**Matching a given band gap among crystals of space group I-4m2**

Calculations with PBE in CP2K 2026.2 are used to identify, among 12 crystals of space group I-4m2, a crystal with a band gap of 1.82 eV, within 0.10 eV. Candidates are taken one at a time.

The table below lists each candidate together with its mean atomic mass, which is already known.

| candidate | mean atomic mass (u) |
|---|---|
| MgZn2SeS2 | 49.69 |
| MgZn2S3 | 41.87 |
| Al3SbAs2 | 58.76 |
| Zr2SiGeO8 | 34.26 |
| ScGaGeTe4 | 99.67 |
| AlCuAg2 | 76.57 |
| GePb3C2 | 119.71 |
| Al2GaAs3 | 58.08 |
| Li2InFeO4 | 31.07 |
| AlB2N3 | 15.10 |
| BaCuRuAs2 | 90.36 |
| TiSnSe4 | 80.41 |

In selecting candidates, use was made of the observation that crystals of space group I-4m2 with a higher mean atomic mass mostly have a smaller band gap, according to earlier results.

GePb3C2 is calculated first and gives 0.00 eV. The value falls short of the target. The next candidate therefore has a lower mean atomic mass: TiSnSe4, at 80.41 u, which gives 0.00 eV. This result is too low, so a crystal with a lower mean atomic mass is taken next: MgZn2S3, with 41.87 u. It gives 2.25 eV. A linear estimate based on the two most recent results suggests a mean atomic mass near 49.24 u. Calculated next is MgZn2SeS2, the nearest remaining at 49.69 u, giving 1.87 eV. The search concludes with MgZn2SeS2, whose value of 1.87 eV meets the target after four runs.